For Si2GeSnO8 (Imm2), the task is to locate the share of Si replaced by Hf that gives a density of 7.52 g/cm³, with a tolerance of 0.10 g/cm³. The runs are done with PBEsol in the unnamed code. The calculations can only be run at the following settings: 0, 25, 50, 75 and 100 %.

The first run, at 0 %, gives 5.57 g/cm³. Since the first run, made at the end of the range, gave a value that was too low, every setting that could raise it lies on the same side. We take 50 % next and find 6.96 g/cm³. A linear estimate based on the last two runs places the target at roughly 70 %. At 75 %, the closest setting we can use, the result is 7.50 g/cm³. This is within the tolerance of the target, so the search ends here.

For reference, the runs described in this section are gathered below, listed in the order in which they were performed.

\begin{tabular}{lr}
\hline
share replaced (\%) & density (g/cm³) \\
\hline
0 & 5.57 \\
50 & 6.96 \\
75 & 7.50 \\
\hline
\end{tabular}